**Search for a target band gap among crystals with the fluorite structure**

The target was a band gap of 5.6 eV, within 0.2 eV, and the candidates were 10 crystals with the fluorite structure. I calculated them one at a time with optB88-vdW in SIESTA. I started from the volume per atom values that earlier calculations had produced for the candidates:

```
candidate  volume per atom (Å³)
PbCl2                      29.1
SrCl2                      28.5
BaCl2                      32.7
ZrSe2                      24.1
RuSi2                      15.8
ZrS2                       20.5
IrO2                       10.1
NiSi2                      13.8
CaCl2                      25.0
CoCl2                      19.1
```

In earlier results for crystals with the fluorite structure, the band gap was mostly larger when the volume per atom was larger, which I used to pick the next candidate. First I calculated NiSi2. Its band gap was 0.0 eV. Too low, so I moved to a larger volume per atom and tried PbCl2, whose volume per atom is 29.1 Å³. The result was 3.4 eV. The result was below the target, so the next candidate needed a larger volume per atom. I chose BaCl2 (32.7 Å³), which gave 5.6 eV. That matched the target of 5.6 eV within the tolerance, which made this crystal the answer.